We searched 11 crystals of space group Immm for one with a bulk modulus of 169 GPa (within 5 GPa). Candidates were calculated one after another with MACE-MPA-0 in MACE.

Earlier calculations had given the mean nearest-neighbour distance for every candidate, as shown in the following table.

```
candidate   mean nearest-neighbour distance (Å)
Co2Rh                                     2.553
Co3Cu2                                    2.449
La3Si2N3O4                                2.113
Ca2Mg2CdO5                                2.224
WB4                                       1.900
Cu4Pt                                     2.562
La3Sn2N3O4                                2.216
Mg3Cd2O5                                  2.160
IrRu3O8                                   1.979
Ti5C2N3                                   2.116
Nb3RuO8                                   2.024
```

The choice followed earlier results for crystals of space group Immm, in which a larger mean nearest-neighbour distance was mostly accompanied by a lower bulk modulus. First calculated was WB4, with a bulk modulus of 263 GPa. The value was above the target. We moved to a larger mean nearest-neighbour distance and took La3Sn2N3O4 (2.216 Å), which gave 150 GPa. From a linear estimate through the last two results, the target lay near a mean nearest-neighbour distance of 2.163 Å. Of the candidates left, Mg3Cd2O5 came closest with 2.160 Å. It gave 136 GPa. The result for Mg3Cd2O5 moved away from the target, against the rule of thumb, so the mean nearest-neighbour distance was not all that counted. The search went on. Since the result was too low, we chose Nb3RuO8, with a smaller mean nearest-neighbour distance (2.024 Å). Its result was 223 GPa. The last two results, on a straight line, pointed to a mean nearest-neighbour distance of about 2.108 Å. Among those left, La3Si2N3O4 (2.113 Å) was nearest. Its result was 169 GPa. It was within the tolerance, so this crystal was the one sought and the search stopped.